# Search for a given net spin moment per atom among crystals of space group P6_3/mmc

To find which of 10 crystals of space group P6_3/mmc came to a net spin moment per atom of 1.4 μB, within 0.1 μB, candidates were calculated singly in VASP with PBE+U.

Earlier calculations had given the volume per atom for each candidate, listed in the table below.

| candidate | volume per atom (Å³) |
|---|---|
| Eu3Au7B2 | 19.9 |
| Sr3LaV2O9 | 14.8 |
| K3FeSi2O7 | 14.2 |
| GdMg2Cu9 | 14.9 |
| Sr3Co2MoO9 | 12.0 |
| Ba3Cr2WO9 | 13.8 |
| Rb3FeCo2F9 | 15.5 |
| Ba3MnIr2O9 | 14.3 |
| Eu2Fe3Os | 18.1 |
| Ba3MnRh2O9 | 14.1 |

The choice of candidates followed earlier results for crystals of space group P6_3/mmc, in which a larger volume per atom mostly came with a larger net spin moment per atom.

The first candidate was Ba3Cr2WO9, whose net spin moment per atom came out as 0.0 μB. Too low. The search moved to a larger volume per atom and chose Eu3Au7B2, at 19.9 Å³, which gave 1.8 μB. Drawing a straight line through the previous two results pointed to a volume per atom of about 18.5 Å³. Among those left, Eu2Fe3Os (18.1 Å³) was closest. Its result was 1.1 μB. The search stopped at this point. Its guiding rule, applied to the results obtained so far, pointed to a volume per atom between 18.1 Å³ and 19.9 Å³. No untried candidate had a volume per atom in that interval. The nearest value found was 1.1 μB, for Eu2Fe3Os.